Adjustment of biaxial strain in the (100) plane to set the volume per atom of GeSn (Imm2)

This section finds, by GFN1-xTB calculations in tblite, the biaxial strain in the (100) plane at which the volume per atom of GeSn (Imm2) comes within 0.030 Å³ of 28.408 Å³. Calculations are available only at -1.2, 0, +1.2 and +2.4 %.

Run 1: +2.4 %, result 28.883 Å³.

It is known that stretching a crystal usually gives it more volume. As the value so far is too high, the search continued with +1.2 %. The result was 28.594 Å³.

The straight line through the previous two results meets the target at roughly +0.4 %, so the next run is at 0 %, the closest setting available. It gives 28.404 Å³.

The deviation from the target 28.408 Å³ is within the tolerance, so the search stops here.